## Films that contain tin screened for ionisation energy

Among 14 films that contain tin, I searched for one with an ionisation energy of 5.2 eV, within 0.1 eV. The calculations used PBEsol in GPAW, one candidate per run.

I looked up the band gap for each candidate in earlier calculations. The table below lists them.

```
candidate         crystal structure              film  band gap (eV)
GeSnTeSe(11-20)                 R3m             8.4 Å            0.6
GeSn2Te2S(11-20)               P3m1             6.3 Å            0.3
Cs2SnF6(11-20)                P-3m1             6.3 Å            5.5
Ge3Sn2C(11-20)                 P3m1             3.9 Å            0.4
SiGeSn2(11-20)                 P3m1   8.4 Å, H-capped            0.9
HgSnN2(11-20)                  P3m1             5.3 Å            0.3
GeSnTeS(11-20)                  R3m             4.2 Å            1.0
MgSnPbSe3(11-20)               P3m1             4.1 Å            1.9
Sn2SeS3(110)                   Imm2            15.7 Å            0.5
Si3Sn(100)                     Pmma   5.9 Å, H-capped            1.2
SiGe2Sn(010)                   Fmm2  14.8 Å, H-capped            0.3
SrSnS3(010)                    Pnma             3.9 Å            2.6
SnS2(110)                     I-42d            12.2 Å            1.5
SnPbTeSe(11-20)                 R3m             8.7 Å            0.7
```

Earlier results for films that contain tin show that those with a larger band gap mostly have a higher ionisation energy. I used that to choose among the candidates.

I started with SiGe2Sn(010), which gives 4.3 eV. The value is too low. Next came MgSnPbSe3(11-20), with a larger band gap of 1.9 eV. That gives 5.1 eV. That matches the target of 5.2 eV. The search ends with this crystal, after two runs.